# Screening crystals of three elements for a target heat capacity at 300 K

The aim is to find, among 13 crystals of three elements, a crystal whose heat capacity at 300 K is 25.12 J/(K·mol of atoms) to within 0.20 J/(K·mol of atoms). Candidates are calculated one after another using PBEsol in VASP 6.6.1. The volume per atom of each candidate is known from earlier calculations and is listed below.

| candidate | volume per atom (Å³) |
|---|---|
| AlBAs2 (R3m) | 18.175 |
| Al3GaSb4 (P-4m2) | 29.162 |
| Cd3HgSe4 (P-43m) | 28.424 |
| SrWS4 (I4_1/a) | 25.356 |
| MgPdBi (half-Heusler) | 22.156 |
| ZnSnP2 (I-42d) | 22.298 |
| LiCdP (half-Heusler) | 18.402 |
| GaAlAs2 (P3m1) | 22.805 |
| Li2MgPb (Heusler) | 19.036 |
| Ba3SrCl8 (Pm-3m) | 30.462 |
| TlCuSe2 (I-42d) | 25.169 |
| Al2GaN3 (P-3m1) | 8.659 |
| TiAlNi2 (Heusler) | 12.362 |

Earlier results for crystals of three elements show that those with a larger volume per atom mostly also have a higher heat capacity at 300 K. This relation guides the choice of the next candidate. The first candidate is GaAlAs2, with a heat capacity at 300 K of 22.73 J/(K·mol of atoms). The result is too low, so a crystal with a larger volume per atom is taken next: Ba3SrCl8, with a volume per atom of 30.462 Å³. It gives 24.99 J/(K·mol of atoms). This candidate satisfies the target within the tolerance, which completes the search after two runs.